**Control of volume per atom in ZrTiO4 (Cmmm) by strain along [010] under uniaxial stress**

This memo describes a search for the strain along [010] under uniaxial stress at which ZrTiO4 (Cmmm) has a volume per atom of 11.70 Å³, with a tolerance of 0.01 Å³. The calculations use PET-OMAD-S in UPET. Only the following settings can be evaluated: 0, +0.75, +1.5 and +2.25 %.

The starting point is 0 %. The result there is 11.50 Å³. The value so far is too low. Since stretching a crystal usually gives it more volume, the next run uses +0.75 %, which gives 11.57 Å³. The linear estimate based on the last two runs is approximately +2.14 %. The closest setting that can be used is +2.25 %, and it yields 11.70 Å³. The result is close enough to the target, and the search stops after three runs.